We searched 12 crystals of space group Pm-3m for one with an entropy at 298 K of 39.5 J/(K·mol of atoms) (within 1.0 J/(K·mol of atoms)). Candidates were calculated one after another with PET-OMAD-S in UPET 0.3.1.

We used the known mean atomic mass of the candidates, listed here.

\begin{tabular}{lr}
\hline
candidate & mean atomic mass (u) \\
\hline
HfTi3C4 & 46 \\
Sc4As3P & 54 \\
Hf3TiN4 & 80 \\
Ti4C3N & 30 \\
Sc3TiN4 & 30 \\
Y3ScSb4 & 100 \\
Sr3SnO & 80 \\
CaMg3O4 & 22 \\
ScRh3B & 73 \\
Mg8GeSn3 & 52 \\
Ti3TaC4 & 47 \\
Sr3CaO4 & 46 \\
\hline
\end{tabular}

Earlier results had shown that, for crystals of space group Pm-3m, the mean atomic mass and entropy at 298 K mostly rise together, a higher mean atomic mass going with a higher entropy at 298 K. This informed the choice.

We started with ScRh3B, which gave 28.0 J/(K·mol of atoms).

The value was below the target. We moved to a higher mean atomic mass and took Hf3TiN4 (80 u), which gave 20.6 J/(K·mol of atoms).

For Hf3TiN4, the value moved away from the target, which showed that the mean atomic mass was not the only factor. We carried on with the search. Since the result was too low, we chose Y3ScSb4, with a higher mean atomic mass (100 u). Its result was 39.2 J/(K·mol of atoms).

This was the crystal we were looking for, so the search ended after three runs.